Finding the biaxial strain in the (0001) plane that gives Zn3Hg3SeS5 (P3m1) the mean nearest-neighbour distance we want

Our goal here is a mean nearest-neighbour distance of 2.402 Å for Zn3Hg3SeS5 (P3m1), within 0.001 Å. We vary the biaxial strain in the (0001) plane and calculate each setting with MACE-MPA-0+D3(BJ) in MACE 0.3.16. We can only run calculations at -2, -1, 0, +1 and +2 %, so those are the settings we have to work with.

We start at 0 % and get 2.417 Å. Right now we are too high. Here the physics helps: stretching a crystal usually moves its atoms apart. That points us to -1 %, which gives 2.410 Å. We take a linear estimate through the last two runs: about -2.1 %. The nearest available setting, -2 %, gives 2.402 Å. We now hit 2.402 Å within the tolerance, which finishes the search after three runs.